### Which of the crystals that contain strontium has the elastic constant C11 we need

The question for this entry: which of 12 crystals that contain strontium has an elastic constant C11 of 100.8 GPa, within 10.0 GPa? We calculate the elastic constant C11 with SevenNet-l3i5 in SevenNet, one candidate at a time. Before starting, it helps to have the formation energy of each candidate at hand. These values come from earlier calculations:

```
candidate            formation energy (eV/atom)
Sr2CaRu3O9 (P4/mmm)                       -1.70
Sr2NiCuSb2 (P-6m2)                        -0.69
SrCaSn2O6 (P4/mmm)                        -2.12
Sr2NbGaO6 (P4/mmm)                        -2.61
BaSrHfTiO6 (F-43m)                        -3.23
Sr3HfTi2O9 (P-3m1)                        -3.21
SrSn2Sb2 (P-3m1)                          -0.30
Sr3LiSbO6 (R-3c)                          -2.40
SrTi2PbO6 (Fm-3m)                         -2.72
Sr2NiCuAs2 (P-6m2)                        -0.80
Sr2RuPbO6 (P4/mmm)                        -1.64
Sr3PbO (Pm-3m)                            -1.45
```

Among crystals that contain strontium, a higher formation energy mostly goes with a lower elastic constant C11, according to earlier results. This tells us where to look first.

We begin with Sr2RuPbO6 and obtain 248.0 GPa. That is too high, so next we take a crystal with a higher formation energy: SrSn2Sb2, whose formation energy is -0.30 eV/atom. It gives 33.5 GPa. From the two latest results, a straight line gives a formation energy of roughly -0.72 eV/atom. Among those left, Sr2NiCuSb2 is nearest with -0.69 eV/atom, and its result is 102.6 GPa. That is close enough to 100.8 GPa, and this crystal is the one we were after.